The target is a band gap of 5.3 eV, within 0.2 eV. The candidates are 9 crystals of space group P2_1/c. They are calculated one after the other with RPBE in VASP 6.6.1. All structures come from an earlier relaxation with PBEsol. The table lists the mean atomic mass of each candidate, which is already known:

```
candidate  mean atomic mass (u)
Ca2SiO4                    24.6
MgAlPO5                    20.3
MgInPO5                    31.3
Ca2SnO4                    37.6
HfO2                       70.2
PtI2                      149.6
YTaO4                      55.6
PdSeS                      72.5
Ca2GeO4                    31.0
```

Among crystals of space group P2_1/c, those with a higher mean atomic mass mostly have a smaller band gap. We use this trend to choose the next candidate.

We start with HfO2, which gives 4.1 eV.

The value falls short. A lower mean atomic mass should help, so Ca2SnO4 (37.6 u) is next. It gives 2.7 eV.

The result for Ca2SnO4 moved away from the target, against the rule of thumb. So the mean atomic mass is not all that counts. The search continues. Since the result is too low, the next choice is Ca2SiO4, with a lower mean atomic mass of 24.6 u. The calculation gives 5.2 eV.

Its result meets the target of 5.3 eV. This crystal is the answer.